### Locating the biaxial strain in the (001) plane at which KNaGeF6 (F-43m) reaches a target volume per atom

Calculations with PBEsol in SIESTA determine at which biaxial strain in the (001) plane the volume per atom of KNaGeF6 (F-43m) comes to 15.10 Å³ within 0.02 Å³. The available settings are limited to -1.5, -1, -0.5 and 0 %.

The first run, at 0 %, gives 15.22 Å³. The current value is too high. Since stretching a crystal usually gives it more volume, the next run uses -0.5 % and gives 15.10 Å³. The result meets the target of 15.10 Å³ within the tolerance, so the search stops after two runs.